# The electron affinity of single layers and the search for a match

Among 9 single layers, we seek one whose electron affinity is 1.31 eV, within 0.06 eV. Calculations with PBE+D3(BJ) in VASP check the candidates one at a time.

Earlier calculations supply one number per candidate: its band gap. The table gives these numbers.

| candidate | band gap (eV) |
|---|---|
| Hf2TiSe6 | 0.000 |
| Cr2SiGeTe6 | 0.288 |
| NbInP2Br2 | 0.422 |
| Pt2SnSe6 | 1.008 |
| NaBH4O4 | 4.662 |
| BiSb7Te12 | 0.791 |
| HfCdCl6 | 3.719 |
| PbI2 | 2.588 |
| MoS2 | 1.786 |

Among single layers, a larger band gap mostly goes with a smaller electron affinity, according to earlier results. The search uses this to pick the next candidate. For HfCdCl6, the first candidate, the electron affinity is 4.24 eV. Too high. NaBH4O4 has a larger band gap, namely 4.662 eV, so it comes next. It gives 1.29 eV. The result is within the tolerance of the target value. This crystal is the answer.